# Which biaxial strain in the (001) plane gives Al2InN3 (Cmc2_1) the wanted strain normal to the plane

I looked for the biaxial strain in the (001) plane that gives Al2InN3 (Cmc2_1) a strain normal to the plane of 0.56 %, allowing 0.10 % either way. The calculations use PET-OMat-S in UPET. The available runs cover -2, -1, +1 and +2 % and nothing in between.

Starting at +2 %, I obtain -1.16 %. With the value too low, I used what is known from physics: a crystal that is stretched in a plane usually gets thinner across it. That pointed me to -1 %, and the run gave 0.53 %. This result meets the target within the tolerance, and two runs were enough.